## A target Young's modulus among crystals of two elements

Our target is a Young's modulus of 193.9 GPa, within 10.0 GPa, among 11 crystals of two elements. The Young's modulus is calculated one crystal at a time with PBEsol in Quantum ESPRESSO.

We start from known values. Earlier calculations give the following volumes per atom:

```
candidate	structure	volume per atom (Å³)
CaAl2	cubic Laves	20.83
TlCl	CsCl type	26.61
NiF2	rutile	10.87
Al2Pd	antifluorite	17.00
TaMo2	CdI2 type	16.00
WSi	WC type	14.64
HgSe	wurtzite	28.95
Pd3Pt	Cu3Au type	14.65
NbRh3	Cu3Au type	14.22
CuPt	P4/mmm	13.21
RbO2	I4/mmm	18.77
```

For crystals of two elements, earlier results suggest a simple rule: a larger volume per atom mostly means a lower Young's modulus. We follow it here.

We begin with Al2Pd, which gives 99.5 GPa. That is too low, so next we take a crystal with a smaller volume per atom: CuPt, whose volume per atom is 13.21 Å³. It gives 190.5 GPa. This crystal meets the target, and we stop after two runs.